The task is to determine the strain along [0001] under uniaxial stress that brings the band gap of ZnPbSeS (P3m1) to 0.455 eV, allowing a deviation of 0.020 eV. Each run is an r2SCAN+rVV10 calculation in VASP 6.6.1. The crystal structures were relaxed beforehand with rev-vdW-DF2. Consider only -3, -1.5, 0, +1.5 and +3 %, since runs at any other setting are not possible here.

At 0 %, the calculation yields 0.564 eV. The value is above the target, and a single point gives no direction. We therefore try -1.5 %, which gives 0.458 eV. This meets the target of 0.455 eV within the tolerance. The search ends after two runs.